Task: find the share of Si replaced by Ge at which the lattice parameter a of SiO2 (P6_3/mmc) reaches 5.34 Å, within 0.02 Å. Calculations with PBEsol in the unnamed plane-wave code answer this. The available settings are limited to 0, 25, 50, 75 and 100 %. No other values can be run.

Run 1 is at 50 %: 5.43 Å.

Above target, direction unknown. Next run at 0 %: 5.25 Å.

A straight line through the last two runs reaches the target near 25 %. The nearest available setting, 25 %, gives 5.34 Å.

The target is met within the tolerance, which ends the search.